WMoO6 (Pmm2): setting the minimum direct gap by adjusting the biaxial strain in the (010) plane

The question was at which biaxial strain in the (010) plane the minimum direct gap of WMoO6 (Pmm2) reaches 0.585 eV, to within 0.010 eV. I've tried to answer it with PBEsol calculations in Quantum ESPRESSO 7.5. We can run at -2, -1, 0, +1 and +2 %, but not at anything in between or beyond those.

A first calculation at +2 % came out at 0.693 eV. The first run used a setting at one end of the range, and its result was too high. That leaves only the settings on one side, so I tried +1 % next, which gave 0.637 eV. A linear estimate from the last two points puts the target at roughly +0.1 %, so the next run was at 0 %, the closest available setting, giving 0.585 eV. That falls within the tolerance, so no further runs were needed.

I've listed every run below in the order it was carried out.

| strain (%) | minimum direct gap (eV) |
|---|---|
| 2 | 0.693 |
| 1 | 0.637 |
| 0 | 0.585 |